Calculations with PBE in Quantum ESPRESSO were used to determine the biaxial strain in its plane at which MoSeS (single layer) attains a maximum zone-centre phonon frequency without LO shift of 432.7 cm⁻¹, within 0.7 cm⁻¹. Within this study, runs can be made at -1, 0, +1 and +2 % and at no other setting.

We started at +2 %, which gives 419.5 cm⁻¹.

+1 % was tried next, because the first run, made at the end of the range of settings, gave a value that was too low and left candidates on one side only. It gave 424.2 cm⁻¹.

Linear estimation from the last two results places the target near -0.8 %, so we ran -1 %, which yields 432.7 cm⁻¹.

No further settings were tried, as this value falls within the tolerance. The search thus required three runs.